Biaxial strain in the (0001) plane and the minimum direct gap of GaAlP2 (R3m): locating a target value

Find the biaxial strain in the (0001) plane for which the minimum direct gap of GaAlP2 (R3m) equals 1.21 eV, within 0.04 eV. The calculations use LDA and run in CP2K. Only the following settings can be computed: 0, +1.2, +2.4 and +3.6 %.

We start at 0 %. The result is 1.79 eV. Step 2. The value from the first run is too high. That run used an end setting, so all remaining settings lie on one side of it. We take +1.2 % next. The result is 1.51 eV. The last two runs define a straight line. On it, the target lies at roughly +2.5 %. The closest setting we can use is +2.4 %, which gives 1.22 eV. This value is close enough to the target of 1.21 eV. The search stops here.